Runs with HSE06 in VASP search for the pressure that brings the band gap of Sr4ZrTi3O12 (Pmmm) to 3.62 eV, within 0.01 eV. Structures come from an earlier relaxation with PBEsol. At 0, 2, 4 and 6 GPa a run is possible, and at no other setting.

Run one: 0 GPa, giving 3.54 eV. Run one took an extreme setting and fell short. Settings on one side are all that is left. Trying 2 GPa gives 3.57 eV.

The last two results, joined by a straight line, point to about 5.3 GPa. At 6 GPa, the closest setting, the value is 3.62 eV. Close enough to 3.62 eV. The search stops after three runs.